A band gap of 3.566 eV, within 0.300 eV, is looked for among 12 crystals that contain fluorine. Candidates are calculated singly with PBE in FLEUR MaX-R8.1.

The mean atomic mass is already known for each candidate and is listed below.

| candidate | structure | mean atomic mass (u) |
|---|---|---|
| K2ClF | P4/mmm | 33.16 |
| KZnF3 | cubic perovskite | 32.29 |
| LiMgF3 | cubic perovskite | 17.65 |
| LuAgF4 | R-3m | 59.81 |
| LiAg5F6 | P-3m1 | 55.02 |
| Na2YAuF6 | Fm-3m | 44.58 |
| CaF2 | Pmc2_1 | 26.02 |
| Ag2F | CdI2 type | 78.25 |
| CaLiF3 | cubic perovskite | 20.80 |
| InHF2 | P4/mmm | 38.46 |
| CoNiF4 | Cmmm | 32.27 |
| InF3 | R-3c | 42.95 |

Among crystals that contain fluorine, a higher mean atomic mass has mostly been found together with a smaller band gap in earlier results. The choice of the next candidate was guided by this.

First, LiAg5F6 is tried, giving 0.000 eV. With the result below the target, CaF2 is calculated next, as its mean atomic mass of 26.02 u is lower. This yields 6.266 eV. The linear estimate from the last two results is a mean atomic mass of about 38.52 u. The remaining candidate nearest to that is InHF2, at 38.46 u, and it gave 0.966 eV. Following a straight line through the last two results, a mean atomic mass of about 32.36 u should fit. KZnF3, with 32.29 u, is the nearest remaining and gives 3.740 eV. Since the result lies within the tolerance of the target, the search among the crystals is ended here, after four runs.